The question is which of 8 crystals of space group Pm reaches an effective electron mass of 1.04 mₑ, within 0.04 mₑ. I compute the candidates one by one with AM05 in SIESTA. Earlier calculations provide the minimum direct gap for each candidate, as follows.

<table>
<tr><th>candidate</th><th>minimum direct gap (eV)</th></tr>
<tr><td>ZnBe3SO3</td><td>1.74</td></tr>
<tr><td>Hf3SiGe2N8</td><td>1.98</td></tr>
<tr><td>ZnBe3SeO3</td><td>0.68</td></tr>
<tr><td>AlGa3In4N8</td><td>0.52</td></tr>
<tr><td>Na2PNO6</td><td>2.91</td></tr>
<tr><td>SiGe2Sn3N8</td><td>0.91</td></tr>
<tr><td>Cs2GeSnCl6</td><td>3.32</td></tr>
<tr><td>Cs2PNO6</td><td>3.05</td></tr>
</table>

For crystals of space group Pm, a larger minimum direct gap has mostly gone with a larger effective electron mass in earlier results, and this guided my choice. SiGe2Sn3N8 comes first, and its effective electron mass is 0.20 mₑ. That is too low, so I take a crystal with a larger minimum direct gap next: Hf3SiGe2N8, with 1.98 eV. It gives 0.43 mₑ. The result is too low. I move to a larger minimum direct gap and try Na2PNO6 (2.91 eV), which gives 1.04 mₑ. So this crystal is the one I was looking for, found after three runs.